Here is how I looked for the biaxial strain in the (001) plane that brings the band gap of TaSbO5 (P2/m) to 0.90 eV, within 0.02 eV. All runs used r2SCAN in VASP. These calculations start from structures that had already been relaxed with PBE. Keep in mind that the calculations can only be done at 0, +0.8, +1.6 and +2.4 %.

I started at +2.4 %, which gave 0.63 eV.

After the first result came back too low at an end of the range, the search could only go one way. +0.8 % was next in line and returned 0.90 eV. This lands close enough to the target of 0.90 eV, and the search ended after two runs.